**Search of crystals that contain silver for a given band gap**

PBE+D3(BJ) calculations in GPAW 26.7.0, one candidate at a time, seek a band gap of 1.075 eV (within 0.060 eV) among 10 crystals that contain silver. Earlier calculations provide the volume per atom of every candidate, listed below.

```
candidate	volume per atom (Å³)
AgInTe2 (I-42d)	33.20
CdAg (CsCl type)	18.27
AgI (P6_3mc)	31.19
LiAgAu2Br8 (P-1)	26.78
GaAgSeS (Pm)	18.92
CdAg2GeO4 (P-3m1)	12.95
In2AgAu2 (P3m1)	20.21
GaAgCl4 (C2/m)	22.93
AgI (P4/nmm)	30.16
ZnAg (R-3m)	15.48
```

Earlier results for crystals that contain silver show that a larger volume per atom mostly goes with a larger band gap. This guides the choice among the candidates.

The first candidate is AgI (P6_3mc), with a band gap of 1.424 eV. Too high. Next is LiAgAu2Br8, whose volume per atom is smaller at 26.78 Å³, giving 0.258 eV. The last two results, joined by a straight line, reach the target at a volume per atom of about 29.87 Å³. Of the remaining crystals, AgI (P4/nmm) with 30.16 Å³ is closest. It gives 1.224 eV. Search ended without a match after three runs. From the results and the search rule, the wanted crystal should have a volume per atom between 26.78 Å³ and 30.16 Å³, but no untried candidate falls in that range. Closest result: AgI (P4/nmm), at 1.224 eV.